This section determines, by PBE calculations in VASP, the biaxial strain in the (001) plane for which the volume per atom of GaInSbAs (Pmm2) is 29.466 Å³, within 0.080 Å³. Runs are restricted to the settings -2.4, -1.2, 0, +1.2 and +2.4 %.

The first run, at 0 %, gives 29.838 Å³. At this stage the result was too high. It is known that stretching a crystal usually gives it more volume. Accordingly, the search moved to −1.2 %, where the calculated value was 29.450 Å³. This satisfies the tolerance. In total the search comprised two runs. Interpolation between the runs places exactly 29.466 Å³ at about −1.15 %.